Which shear strain between [11-20] and [0001] gives InCuAg2 (P3m1) a Fermi velocity of 10.23 ×10⁵ m/s, within 0.02 ×10⁵ m/s? We address this with PBE calculations in FLEUR MaX-R8.1. The crystal structures were relaxed beforehand with r2SCAN. Calculations are available only at 0, +2.25, +4.5 and +6.75 %.

We begin with +4.5 %, which gives 10.17 ×10⁵ m/s. The result lies below the target. A second run at +2.25 % is needed to find the direction. It yields 10.28 ×10⁵ m/s. Settings +2.25 % and +4.5 % are adjacent, and their results enclose the target of 10.23 ×10⁵ m/s. Neither is within the tolerance. The search therefore ends without a match. The nearest result is 10.28 ×10⁵ m/s, obtained with +2.25 %. Interpolation suggests about +3.3 %.